The question addressed was which of 12 crystals that contain aluminium attains a longitudinal speed of sound of 3.8 km/s, within 0.2 km/s. The longitudinal speed of sound was calculated successively for single candidates, using PBE with VASP. The following table lists the candidates together with their known mean atomic mass.

| candidate | structure | mean atomic mass (u) |
|---|---|---|
| InAlN2 | Pmn2_1 | 42.45 |
| InAlSb2 | P-4m2 | 96.33 |
| Al2GaB2N5 | R3m | 21.53 |
| K2NaAlP2 | Ibam | 31.69 |
| Al4As3P | Pm | 45.46 |
| AlWBi | I4mm | 139.93 |
| VAl3 | I4/mmm | 32.97 |
| AlGa4Sb5 | Imm2 | 91.47 |
| Al3AsN2 | P3m1 | 30.65 |
| Al3BAs2P2 | Pmm2 | 37.94 |
| LaYScAlO6 | R3 | 39.57 |
| YZnAlPd | F-43m | 71.92 |

The selection is guided by earlier results for crystals that contain aluminium, in which a higher mean atomic mass mostly went with a lower longitudinal speed of sound.

The calculations began with InAlN2, whose longitudinal speed of sound came out as 6.9 km/s. The value exceeds the target. Accordingly, InAlSb2, whose mean atomic mass is higher at 96.33 u, was calculated next and yielded 3.9 km/s. This crystal is therefore the one that was sought, and the search is ended.